Calculations with revTPSS in VASP are used to find the pressure that brings the volume per atom of Al (fcc) to 13.95 Å³, within 0.10 Å³. Calculations can be done at 0, 4, 8, 12 and 16 GPa and at no other setting.

The search begins at 0 GPa, with a result of 16.07 Å³. It is known that pressure lowers the volume per atom. With the current value too high, the search continues at 8 GPa, which yields 14.87 Å³. A linear estimate from the last two runs puts the target at about 14.1 GPa. The nearest available setting, 16 GPa, gives 14.02 Å³. This agrees with 13.95 Å³ to within the tolerance, and the search is complete.

The following table gives each of these runs in order of execution.

| pressure (GPa) | volume per atom (Å³) |
|---|---|
| 0 | 16.07 |
| 8 | 14.87 |
| 16 | 14.02 |